Computational search for a given minimum optical phonon frequency in crystals that contain zinc

Among 9 crystals that contain zinc, one with a minimum optical phonon frequency of 35.97 cm⁻¹, within 3.00 cm⁻¹, is sought. The minimum optical phonon frequency is calculated for one candidate at a time at the PET-OMat-S level with UPET.

For each candidate, the bulk modulus obtained in earlier calculations is summarised in the table below.

```
candidate          bulk modulus (GPa)
Zn4Be4SeS7 (P3m1)                  75
MnZn6O8 (Fm-3m)                   146
ZnSiSb2 (R3m)                      45
Zn2HgTe3 (I-4m2)                   39
La2ZnPd (P4/mmm)                   52
ZnHgSe2 (P6_3mc)                   47
Zn2CdTeS2 (P3m1)                   50
HfZnFe2O6 (R3)                    170
ZnAlPS (R3m)                       74
```

Candidates are selected on the basis that, for crystals that contain zinc, earlier results mostly link a higher bulk modulus with a higher minimum optical phonon frequency.

1. The first candidate, HfZnFe2O6, yields a minimum optical phonon frequency of 110.65 cm⁻¹.
2. A lower bulk modulus is sought next because the value is too high, and La2ZnPd, with a bulk modulus of 52 GPa, gives 52.30 cm⁻¹.
3. The result lies above the target, and the next candidate is therefore Zn2HgTe3, whose bulk modulus is lower at 39 GPa. A value of 30.22 cm⁻¹ is obtained.
4. A straight line through the last two results places the target at a bulk modulus of about 42 GPa. Of the remaining candidates, ZnSiSb2 (45 GPa) lies closest and gives 35.14 cm⁻¹.

The target of 35.97 cm⁻¹ is thus met by this crystal, and no further candidates were examined.